We searched among 11 crystals of space group R-3m that contain nitrogen for one with a density of 13.32 g/cm³, within 0.10 g/cm³, calculating the density with rSCAN in VASP for one candidate at a time. For all candidates, the mean atomic mass is available in advance and is summarized below.

\begin{tabular}{lr}
\hline
candidate & mean atomic mass (u) \\
\hline
Zr2Ti4NbN7 & 40 \\
RbTaN2 & 74 \\
ScGaN2 & 36 \\
NaTaN2 & 58 \\
In2CN & 64 \\
Ge3Sn3N8 & 49 \\
Hf2CN & 96 \\
Zr2CN & 52 \\
Ti3Nb2N5 & 40 \\
Ti2CN & 30 \\
Nb5C2N3 & 53 \\
\hline
\end{tabular}

Earlier results for crystals of space group R-3m that contain nitrogen link a higher mean atomic mass to a higher density in most cases, and this tendency served as a guide in choosing among them.

For the first candidate, Ti3Nb2N5, we obtain a density of 6.66 g/cm³. The value falls short of the target, and we therefore selected Hf2CN, whose mean atomic mass of 96 u is higher. Its calculation gives 13.31 g/cm³. With agreement within the tolerance, this crystal is the one sought, found after two runs.